Candidates for a given maximum zone-centre phonon frequency without LO shift among crystals of space group P4/mmm

It is to be found which of 14 crystals of space group P4/mmm reaches a maximum zone-centre phonon frequency without LO shift of 441 cm⁻¹ to within 10 cm⁻¹. For this, HSE06 calculations in the unnamed plane-wave code are run on one candidate at a time. Earlier calculations provide the volume per atom of every candidate, as shown below.

| candidate | volume per atom (Å³) |
|---|---|
| AlCu2Mo | 13.2 |
| Ba6SiGeO2 | 30.9 |
| NbAl5Co4 | 12.1 |
| NiAuSn4 | 22.6 |
| Nb5Mo3 | 16.7 |
| AlRu3W2 | 14.1 |
| Ta5Mo3 | 16.9 |
| InMo3 | 16.9 |
| Ti5Ir3 | 15.0 |
| KSrNb2O6 | 12.8 |
| Ti2CuW | 15.3 |
| Al3Ni2Ru | 12.3 |
| Ta3In | 18.7 |
| La2CdCu | 27.6 |

For crystals of space group P4/mmm, it is known from earlier results that a larger volume per atom mostly goes with a lower maximum zone-centre phonon frequency without LO shift. Candidates are chosen with this in mind.

A first calculation was made for Al3Ni2Ru, giving 403 cm⁻¹. Since the result was too low, NbAl5Co4 was chosen next for its smaller volume per atom of 12.1 Å³. A value of 447 cm⁻¹ was obtained. Since this crystal meets the target, it is taken as the result of the search, which required two runs.